## Matching a wanted density among crystals that contain platinum

Can one of 12 crystals that contain platinum reach a density of 20.045 g/cm³? A match within 0.500 g/cm³ counts. We test candidates one after another with PET-MAD-S 1.6, run in UPET. The mean atomic mass of every candidate is already known. The table lists it.

| candidate | structure | mean atomic mass (u) |
|---|---|---|
| PdPt2Se3 | Cmc2_1 | 122 |
| LaPt2 | cubic Laves | 176 |
| Li3Pt | Fm-3m | 54 |
| Pt9Mo | P-6m2 | 185 |
| ZrTiPt2Si4 | Pm | 80 |
| ZrPtSi2 | Pmn2_1 | 86 |
| YInPt2As | P4/nmm | 134 |
| TiPtGe | half-Heusler | 105 |
| Pt2Ge | P6_3/mmc | 154 |
| Pd6Pt2Si7Ge | Pm | 81 |
| Sr2HgPt | R3m | 143 |
| AuPt | R-3m | 196 |

A rule of thumb guides the next pick. In earlier results for crystals that contain platinum, those with a higher mean atomic mass mostly have a higher density.

1. The first candidate is ZrTiPt2Si4. Its density comes out at 8.813 g/cm³.
2. That is too low. So the next crystal should have a higher mean atomic mass. We pick Pt9Mo, with 185 u. It gives 19.850 g/cm³.

The result is within the tolerance of the target value. This crystal is the answer.